The task is to find, among 13 crystals of space group R-3m, one with an elastic constant C11 of 261.9 GPa (within 20.0 GPa). Candidates are calculated one by one using PET-MAD-S 1.6 in UPET. Here is the volume per atom of each candidate, from earlier calculations.

\begin{tabular}{lr}
\hline
candidate & volume per atom (Å³) \\
\hline
CdPbTe2 & 31.45 \\
ScHfH4 & 8.81 \\
Mg4GaSb & 24.01 \\
Ra2SrP2O8 & 15.21 \\
ZrNb4C2N3 & 11.36 \\
Sr3P2O8 & 12.76 \\
K4PdPt & 36.64 \\
YGa4N5 & 10.39 \\
Y4Zn2CuIr & 21.28 \\
Ti4MoC5 & 10.23 \\
Hf2Nb3N5 & 11.20 \\
Zn2Ag3 & 16.23 \\
K4CdSb2 & 44.91 \\
\hline
\end{tabular}

For crystals of space group R-3m, the volume per atom and the elastic constant C11 have mostly moved in opposite directions in earlier results. So we pick candidates with that in mind. For Mg4GaSb, the first candidate, the calculation gives 89.5 GPa. Since the result is too low, we turn to ZrNb4C2N3, which has a smaller volume per atom (11.36 Å³). It gives 408.9 GPa. The linear estimate is a volume per atom of about 17.18 Å³. Zn2Ag3, whose volume per atom is 16.23 Å³, comes nearest and gives 123.2 GPa. Drawing a straight line through the last two results, the target should lie near a volume per atom of 13.87 Å³. The closest remaining candidate is Sr3P2O8 (12.76 Å³), which gave 157.2 GPa. The window for the volume per atom is 11.36 Å³ to 12.76 Å³, based on the results so far and the rule guiding the search. Checked against the untried candidates, it comes up empty. The nearest value we found was 157.2 GPa, for Sr3P2O8. The search ends without a match.